A crystal with a change in volume per atom of -1.122 %, within 0.200 %, was sought among 11 point defects in crystals that contain mercury. The change in volume per atom was calculated for one candidate after another with PBE in GPAW.

From earlier calculations, the following values of distance to the site's neighbours are available for the candidates:

| candidate | crystal structure | defect | mean distance to neighbours (Å) |
|---|---|---|---|
| ZnHgSeS | R3m | 25% Au, +3% biaxial strain in the (0001) plane | 2.573 |
| HgZnTe2 | P-4m2 | 25% Bi | 2.808 |
| ZnHg2SeS2 | P3m1 | 12.5% Br | 2.986 |
| Ga2HgSe4 | I-4 | 10% Ti | 2.469 |
| ZnCdHgS3 | P3m1 | 16.7% Ag | 2.520 |
| ZnHgS2 | Cm | 16.7% Al | 2.301 |
| CdHgSeS | R3m | 14.3% As | 2.603 |
| CuHgSBr | Pmma | 25% Se | 2.469 |
| Cu2HgSiSe4 | I-4 | Al-doped, cell of 32 atoms | 2.430 |
| MgHgSe2 | P3m1 | 25% Sb | 2.850 |
| Cd4HgTe5 | R3m | Sb-doped, cell of 30 atoms | 3.054 |

For point defects in crystals that contain mercury, a larger distance to the site's neighbours has been found in earlier results to go mostly with a larger change in volume per atom. The choice was guided by this.

The first candidate taken was MgHgSe2 with 25% Sb, and its change in volume per atom came out as 5.078 %. The result exceeded the target, and ZnHgS2 with 16.7% Al, whose distance to the site's neighbours was 2.301 Å, was chosen for its smaller distance to the site's neighbours. It gave -1.128 %. The tolerance is met, so this is the crystal that was being looked for.